## Reaching a chosen density of states near the Fermi level in Ta3CN2 (Amm2) by adjusting the thickness of a film with (010) faces

For Ta3CN2 (Amm2), the thickness of a film with (010) faces giving a density of states near the Fermi level of 1.06 states/eV per atom within 0.04 states/eV per atom is sought through LDA calculations in SIESTA 5.4.2. All structures had previously been relaxed at the PBEsol level. The accessible settings are limited to 4.6, 9.2, 13.7 and 18.3 Å.

At 18.3 Å, the initial calculation yields 0.36 states/eV per atom. Starting from the outermost setting produced a result that was too low. This leaves one side of the range, and 9.2 Å is tried next, giving 0.51 states/eV per atom. Further along, at 4.6 Å, the result is 1.06 states/eV per atom. With 1.06 states/eV per atom at 4.6 Å, the target of 1.06 states/eV per atom is reached in three runs.